Matching a target elastic constant C13 within crystals of space group R-3m

This section searches 12 crystals of space group R-3m for an elastic constant C13 of 39 GPa, with a tolerance of 7 GPa. The elastic constant C13 is calculated for each candidate in turn, with MACE-MPA-0 in MACE 0.3.16.

For each candidate, the mean nearest-neighbour distance is already known from earlier calculations:

```
candidate  mean nearest-neighbour distance (Å)
CsRbH2                                  3.0596
Fe3Bi3S8                                2.4086
CoNi4Si10                               2.3346
CoMoSi4                                 2.3323
Hf5CN4                                  2.2642
Hf3Sn3N8                                2.1360
Eu2ZnAl3                                2.9990
RbKCd2O3                                2.4453
Ta2V2WC5                                2.1510
AlInBi2                                 3.0158
YScIn2N4                                2.3450
Mg5Hg2O7                                2.1753
```

In earlier results for crystals of space group R-3m, mean nearest-neighbour distance and elastic constant C13 have mostly moved in opposite directions, a larger mean nearest-neighbour distance going with a lower elastic constant C13. This helps decide which candidate to try.

Starting with CsRbH2, the elastic constant C13 comes out at 10 GPa.

The result is below the target. The next candidate, Eu2ZnAl3, has a smaller mean nearest-neighbour distance of 2.9990 Å and gives 22 GPa.

Too low, so RbKCd2O3 is tried next, with a smaller mean nearest-neighbour distance of 2.4453 Å. Its result is -1 GPa.

The result for RbKCd2O3 moved away from the target, against the rule of thumb, so the mean nearest-neighbour distance is not all that counts. The search continues. To bring the value up, a crystal with a smaller mean nearest-neighbour distance is chosen: Hf5CN4, at 2.2642 Å. It gives 182 GPa.

A straight line through the last two results puts the target at a mean nearest-neighbour distance of about 2.4057 Å. Among the crystals left, Fe3Bi3S8 comes nearest, at 2.4086 Å, and gives 40 GPa.

That matches the target of 39 GPa, and the search stops with this crystal.